This entry searches 8 crystals that contain boron for one with a quasiparticle mass enhancement of 1.04, within 0.01. Each candidate is calculated in turn with PBEsol+DMFT in w2dynamics. Each crystal structure had first been relaxed with r2SCAN, and these calculations build on that. DMFT describes the paramagnet at 600 K.

Earlier calculations already give the maximum lasting d-shell moment for every candidate, as listed here.

| candidate | structure | max. lasting moment of a d shell (μB) |
|---|---|---|
| MoB3 | R-3m | 0.0 |
| TiVB2 | Amm2 | 0.2 |
| Ta3NbB4 | Pm-3m | 0.1 |
| TiB | I4_1/amd | 0.1 |
| ReMoB2 | I-4m2 | 0.1 |
| Mn2B | I4/mcm | 0.3 |
| ZrCoBC | P4/nmm | 0.1 |
| TaV3B4 | Imm2 | 0.1 |

The choice here is guided by earlier results for crystals that contain boron, where a larger maximum lasting d-shell moment has mostly come with a larger quasiparticle mass enhancement.

Starting with TiB, the calculation gives 1.15. Since the result is above the target, a crystal with a smaller maximum lasting d-shell moment comes next. MoB3, at 0.0 μB, gives 1.04. This is the crystal that was being looked for, so the search ends here.